The search ran over 14 crystals of space group P-42m, looking for a band gap of 2.42 eV within 0.07 eV. Candidates were calculated one after another with r2SCAN in VASP. Earlier calculations had already given us the mean nearest-neighbour distance of all the candidates. They are listed here.

| candidate | mean nearest-neighbour distance (Å) |
|---|---|
| Na2CaYCuS4 | 2.5576 |
| Hg4Te2SeS | 2.6799 |
| Zn4Te2SeS | 2.4596 |
| Ga3InTl4Se8 | 2.6647 |
| Al2GaInN4 | 1.9440 |
| In4SbAs2P | 2.6369 |
| Al4Bi2SbAs | 2.5949 |
| Zn3Sn3As4 | 2.6627 |
| MgZn2As2P4 | 2.4717 |
| Mg3Sb2As2P2 | 2.6668 |
| Mg5CdAs4 | 2.6597 |
| Cd4Te2SeS | 2.6584 |
| Al2GaInSb4 | 2.6955 |
| ZrHf3Se8 | 2.6403 |

Earlier work on crystals of space group P-42m had shown that a larger mean nearest-neighbour distance mostly meant a smaller band gap, so we chose accordingly.

The search began with Mg3Sb2As2P2, at 0.00 eV. To bring the value up, the next pick had a smaller mean nearest-neighbour distance. It was Zn4Te2SeS, whose mean nearest-neighbour distance was 2.4596 Å, and the result was 1.45 eV. Since the result was below the target, we moved to a smaller mean nearest-neighbour distance and took Al2GaInN4 (1.9440 Å), which gave 2.38 eV. That result met the target, and we were done after three runs.